Adjustment of biaxial strain in the (0001) plane to reach a specified in-plane stress for TaNbC2 (R-3m)

The biaxial strain in the (0001) plane required for the in-plane stress of TaNbC2 (R-3m) to reach -11.25 GPa, within a tolerance of 2.00 GPa, is located by a series of r2SCAN+D3(BJ) runs in the unnamed plane-wave code. Only the settings -3, -1.5, +1.5 and +3 % were accessible to the calculations.

An initial run at -3 % yields -21.67 GPa.

Because more stretching needs more tensile stress and the current value was too low, -1.5 % was chosen for the next run, giving -10.25 GPa.

With this value, the target of -11.25 GPa is reached within the tolerance after two runs, and the search was stopped.

By interpolating between the calculated points, a value of precisely -11.25 GPa is expected near -1.63 %.